## Selecting among crystals of three elements by refractive index

The question to be answered is which of 11 crystals of three elements has a refractive index of 1.82, within 0.05. The refractive index is calculated for one candidate at a time with PBEsol in VASP 6.6.1. For each candidate, the band gap has been calculated previously. These values are collected in the table.

| candidate | band gap (eV) |
|---|---|
| Y2Ti2O7 (Fd-3m) | 2.8 |
| In2TeS4 (I4/m) | 1.4 |
| Al3GaH12 (R-3m) | 1.9 |
| Na2SiO3 (Cmc2_1) | 3.9 |
| K7LiS4 (P-43m) | 2.3 |
| NaLaTe2 (R-3m) | 1.4 |
| CsYSe2 (R-3m) | 1.7 |
| HfSnO4 (P2_1/c) | 2.5 |
| MgV2O6 (Amm2) | 1.9 |
| CsNaF2 (P4/mmm) | 3.9 |
| MgGa2Te4 (I-4) | 1.3 |

Among crystals of three elements, a larger band gap has mostly been found to go with a lower refractive index. The choice of candidates is guided accordingly.

1. For MgV2O6, taken first, the refractive index comes out as 1.90.
2. A value above the target calls for a crystal with a larger band gap. The choice falls on K7LiS4 (2.3 eV), which yields 1.81.

The target of 1.82 is met by K7LiS4, for which 1.81 is obtained. In all, two runs were needed.